## Target volume per atom of AlCo (CsCl type): scan in biaxial strain in the (110) plane

For AlCo (CsCl type), the biaxial strain in the (110) plane is varied until the volume per atom is within 0.010 Å³ of 11.420 Å³. All runs use r2SCAN in the unnamed code. The data set contains runs at -0.5, 0, +0.5 and +1 % and at no other settings.

The search starts at +0.5 %, which gives 11.334 Å³. The current value is too low. Since stretching a crystal usually gives it more volume, the next setting is +1 %, which gives 11.418 Å³. This value meets the target within the tolerance, and the search is finished after two runs.